Setting the volume per atom of NbN (rock salt) by adjustment of the pressure

Calculations with VASP, using PBE, are employed to determine the pressure at which the volume per atom of NbN (rock salt) equals 10.525 Å³ to within 0.020 Å³. Calculations are, however, available only at 0, 4, 8 and 12 GPa, so the answer must be drawn from these settings alone.

The first run, at 0 GPa, gives 10.781 Å³. 4 GPa is the setting taken next. The reasoning is straightforward: the value is at present too high, and pressure lowers the volume per atom. At 4 GPa the calculation gives 10.646 Å³.

On a linear estimate, the target should be met at approximately 7.6 GPa. The closest setting on offer is 8 GPa, and there the result is 10.520 Å³. The target of 10.525 Å³ is thereby met to within the tolerance, and the search stops here.